We look for an electronic permittivity of 4.6, within 0.2, among 11 crystals that contain tellurium. One crystal is calculated at a time. The method is PBEsol, and the program is the unnamed code. Previously calculated values of the band gap are shown below. Each row is one candidate.

```
candidate           band gap (eV)
MgTe (P4_2/mnm)               2.3
Be5CdTe6 (P31m)               1.9
Ca2MgTe3 (Cc)                 2.7
SrPtTeO6 (P312)               2.3
CaTeO4 (Cmcm)                 2.2
MgZn5Te6 (Pmm2)               1.3
LiTaCu2Te4 (P-42m)            1.0
Mg4Te3Se (Pm)                 2.0
CaAl2Te4 (P-42m)              1.2
Th2TeN2 (I4/mmm)              1.5
Be2Cd2Te3Se (C2)              1.5
```

Among crystals that contain tellurium, a larger band gap usually goes with a lower electronic permittivity. The search uses this to pick the next candidate.

First, Be2Cd2Te3Se is calculated. It gives 8.1.

This lies above the target. Next is SrPtTeO6, whose band gap is larger, at 2.3 eV. Its result is 4.5.

The search is complete after two runs. This crystal meets the target.